Our goal is a linear thermal expansion coefficient at 300 K of 7.72 ×10⁻⁶/K, within 0.20 ×10⁻⁶/K, and the candidates are 15 crystals that contain tantalum. Each is calculated separately with PET-OMAD-S using UPET. The table below lists, for each candidate, the formation energy obtained in earlier calculations.

```
candidate	structure	formation energy (eV/atom)
TaRh	P4/mmm	-0.48
TiTaRh6	Fm-3m	-0.64
ZrTa2C3	I4/mmm	-0.80
Ta2NbN3	P-6m2	-1.36
TaPt	P4/mmm	-0.66
TaNb	CsCl type	0.00
TaRu3	Cu3Au type	-0.20
ZrTa2C3	Immm	-0.82
TaNbMo2	Heusler	-0.14
TiTa2C3	Immm	-0.84
TaPt	Pmma	-0.66
Ta2VB6	R-3m	-0.73
Ta3Ga2	P4/mbm	-0.33
TaAs2	I4/mmm	-0.30
TiTa3C4	Pm-3m	-0.80
```

Since earlier results for crystals that contain tantalum show that a higher formation energy mostly goes with a larger linear thermal expansion coefficient at 300 K, the formation energy of each candidate serves as a guide in choosing which one to try.

The first candidate is Ta2NbN3, and its linear thermal expansion coefficient at 300 K comes out as 5.38 ×10⁻⁶/K. Because the last value is too low, the next candidate should have a higher formation energy. TiTa2C3, at -0.84 eV/atom, is chosen and yields 6.12 ×10⁻⁶/K. Being below the target, the result points toward a higher formation energy, so we calculate TaRh (-0.48 eV/atom) and find 9.56 ×10⁻⁶/K. Because the last value is too high, the next candidate should have a lower formation energy. ZrTa2C3 (I4/mmm), at -0.80 eV/atom, is chosen and yields 5.68 ×10⁻⁶/K. From the last two points, a straight line reaches the target at a formation energy of about -0.63 eV/atom. We therefore calculate TiTaRh6, whose formation energy of -0.64 eV/atom is closest, and obtain 8.37 ×10⁻⁶/K. That result is too high, so a crystal with a lower formation energy comes next: TaPt (P4/mmm), whose formation energy is -0.66 eV/atom. It gives 7.69 ×10⁻⁶/K. Because this result meets the target of 7.72 ×10⁻⁶/K within the tolerance, this crystal is the one the search was after.